The search concerns 16 films with (11-20) faces, and the goal is an ionisation energy of 5.50 eV, within 0.09 eV. With PBE in SIESTA, the candidates are calculated one at a time. For the structures themselves, a prior relaxation with LDA was used.

Each candidate has a band gap known from earlier calculations. These values appear in the following table.

```
candidate          crystal structure             film  band gap (eV)
Al3BAs4(11-20)                   R3m            9.6 Å          0.489
InAs(11-20)                 wurtzite            4.3 Å          1.849
ZnCdSe2(11-20)                  P3m1            6.1 Å          2.322
Ga2AsP(11-20)                    R3m            5.8 Å          0.238
Si2Ge5C(11-20)                  P3m1            3.8 Å          0.475
AlInSbAs(11-20)                 P3m1            4.3 Å          1.626
ZnHgTeSe(11-20)                  R3m            8.5 Å          1.496
Li3Sb(11-20)                P6_3/mmc            6.8 Å          0.844
Si3Ge(11-20)                    P3m1  3.8 Å, H-capped          3.008
MgCdTe2(11-20)                  P3m1            4.5 Å          2.993
GaAlSb2(11-20)                   R3m            8.6 Å          0.678
AlGa4As3P2(11-20)                R3m            7.8 Å          1.089
BaCuP(11-20)                P6_3/mmc            4.1 Å          0.941
NaNbSeS(11-20)                 P-6m2            8.5 Å          0.154
LaYO3(11-20)                   P-3m1            5.6 Å          2.779
ZrHfNi2Sn2(11-20)                R3m            4.2 Å          0.347
```

In the search that follows, one guide is the trend seen earlier for films with (11-20) faces: where the band gap is larger, the ionisation energy is mostly higher as well.

1. The search starts with AlInSbAs(11-20). Its ionisation energy is 5.12 eV.
2. The result lies below the target. The next candidate therefore has a larger band gap, namely InAs(11-20) at 1.849 eV, and gives 5.21 eV.
3. A linear estimate from the two latest results places the target near a band gap of 2.568 eV. Among the remaining candidates, LaYO3(11-20) (2.779 eV) is closest, and its result is 3.53 eV.
4. With LaYO3(11-20), the result departs from the target rather than approaching it. This shows that the band gap is not all that matters, and the search continues. Being too low, the value points to a larger band gap. Accordingly, Si3Ge(11-20) (3.008 eV) is calculated next, giving 5.56 eV.

That matches the target of 5.50 eV within the tolerance, so this is the crystal that was looked for.